# On the share of O replaced by S at which Ge2SnO6 (C2) attains a prescribed lattice parameter c

At what share of O replaced by S does the lattice parameter c of Ge2SnO6 (C2) come to 6.0122 Å, within a tolerance of 0.0600 Å? This is settled by calculations at the r2SCAN level in GPAW. Calculations are, however, available only at 0, 33.3, 66.7, 83.3 and 100 %, so the answer must be drawn from these settings alone.

Starting at 83.3 %, one obtains 6.9251 Å. As the value is above the target and the direction is not yet known, a second point is taken at 66.7 %, giving 6.7760 Å. The last step went in the right direction but not far enough, so the next run is at 33.3 %, further on. It gives 5.9894 Å. The target of 6.0122 Å is thereby met to within the tolerance, and the search stops here.